Adjustment of biaxial strain in the (0001) plane to set the density of TlSe (P6_3/mmc)

The biaxial strain in the (0001) plane at which TlSe (P6_3/mmc) has a density of 6.922 g/cm³ (tolerance 0.010 g/cm³) is determined from a series of PBE calculations with GPAW 26.7.0. Calculations are available only at -0.5, 0, +0.5 and +1 %.

An initial calculation at 0 % gives 6.890 g/cm³.
It is known that stretching a crystal usually lowers its density. As the value so far is too low, the search continued with -0.5 %. The result was 6.943 g/cm³.
Between the adjacent settings -0.5 % and 0 % the result passes the target 6.922 g/cm³, but neither value is within the tolerance. The nearest result belongs to -0.5 % and is 6.943 g/cm³. Interpolating linearly, the target would be reached at about -0.30 %.